At which biaxial strain in the (0001) plane does the volume per atom of FeBr3 (R-3) attain 26.1 Å³, within a tolerance of 0.1 Å³? This question is addressed by rVV10 calculations in the unnamed code. The available runs are restricted to settings of -2.4, -1.2, 0, +1.2 and +2.4 %.

The first run, at 0 %, gives 27.1 Å³. The value obtained so far is too high. Since stretching a crystal usually gives it more volume, the next run used -1.2 %, which gave 26.6 Å³. A straight line through the last two runs reaches the target at approximately -2.4 %. The nearest available setting, -2.4 %, gives 26.1 Å³. The target is thus met at -2.4 %, where the value is 26.1 Å³. In total, three runs were needed.